We want the uniaxial stress of BaO2 (I4/mmm) to be 0.74 GPa, give or take 0.10 GPa. The setting we change is the strain along [110] under uniaxial stress. Each run is a CHGNet 0.3.0 calculation in the chgnet package. The calculations can be done at -1.5, -0.75, +0.75 and +1.5 %. No other settings are available.

The first run, at -1.5 %, gives -1.55 GPa.

The last value was too low. Since more stretching needs more tensile stress, the right move is toward +0.75 %. The result there is 0.69 GPa.

The search ends here, after two runs, since this result meets the target within the tolerance.